# Finding a target elastic constant C12 among crystals of the CsCl type

The search covers 9 crystals of the CsCl type and looks for an elastic constant C12 of 27.7 GPa ± 5.0 GPa. Each candidate gets its own PET-OMAD-S calculation in UPET.

The table lists the mean nearest-neighbour distance of every candidate, taken from earlier calculations.

```
candidate,mean nearest-neighbour distance (Å)
RbI,3.770
CaHg,3.220
LiAg,2.691
RbCl,3.366
TiNb,2.792
OsSi,2.541
CdAg,2.865
CsI,3.899
NiGe,2.542
```

The choice follows a trend seen in earlier results for crystals of the CsCl type. Those with a larger mean nearest-neighbour distance mostly have a lower elastic constant C12.

1. For CdAg, the first candidate, the calculation gives 89.8 GPa.
2. The result exceeds the target. We move to a larger mean nearest-neighbour distance and pick RbCl (3.366 Å), which gives 8.0 GPa.
3. A linear estimate points to a mean nearest-neighbour distance of roughly 3.245 Å. The closest remaining candidate is CaHg, with 3.220 Å. It yields 28.3 GPa.

This crystal meets the target of 27.7 GPa. The search ends after three runs.